Aim of this series: pick out, from 14 crystals of four elements, a crystal with a shear modulus of 25 GPa within 3 GPa, calculating one candidate at a time with SevenNet-0+D3(BJ) in SevenNet. Known from previous calculations, the volume per atom of the candidates was as follows.

| candidate | structure | volume per atom (Å³) |
|---|---|---|
| NaSn2BiO6 | P4/mmm | 13.3 |
| RbK2Nb3O9 | P3m1 | 13.5 |
| Ga2In2TeSe3 | P3m1 | 28.4 |
| AlGaWO6 | P-42_1m | 10.3 |
| LaZnSbO | P4/nmm | 20.8 |
| Mg4ZnCdO6 | P-3m1 | 10.1 |
| Hf2GeSnO8 | Cmm2 | 11.8 |
| Sr2NiSeO6 | I4/m | 11.8 |
| Li6LaYBi4 | P2/m | 22.5 |
| Mg2HgSeS2 | Imm2 | 24.6 |
| Y2AlGaO6 | R3 | 10.8 |
| ZrHfGe2O8 | I-4m2 | 11.9 |
| YScTa2O8 | P2 | 12.3 |
| Ca2HfSnO6 | C2/m | 12.8 |

For crystals of four elements, earlier results showed volume per atom and shear modulus moving in opposite directions: where the volume per atom was larger, the shear modulus was mostly lower. The candidates were chosen accordingly.

The search began with ZrHfGe2O8. Result: 81 GPa. Result too high. Moved to a larger volume per atom with Li6LaYBi4 (22.5 Å³): 16 GPa. A linear estimate gave a volume per atom of about 21.0 Å³ for the target. Among the remaining crystals, LaZnSbO (20.8 Å³) came nearest. It gave 23 GPa. Its result lay within the tolerance, so this was the crystal looked for. The search ended after three runs.